We next determine the strain along [001] under uniaxial stress that gives TaVGe4 (Pmc2_1) a density of 8.922 g/cm³, within 0.006 g/cm³, through a series of r2SCAN calculations in GPAW 26.7.0. Runs are available at -1, 0, +1 and +2 % and at no other settings.

The first run, at 0 %, gives 9.004 g/cm³.

The value so far is too high. Since stretching a crystal usually lowers its density, the next run moved to +1 %, which gave 8.966 g/cm³.

Following a straight line through the two most recent runs, we expect the target around +2.2 %. At +2 %, the nearest available setting, we obtain 8.925 g/cm³.

This is close enough to 8.922 g/cm³ to satisfy the tolerance, and the search stops at this point.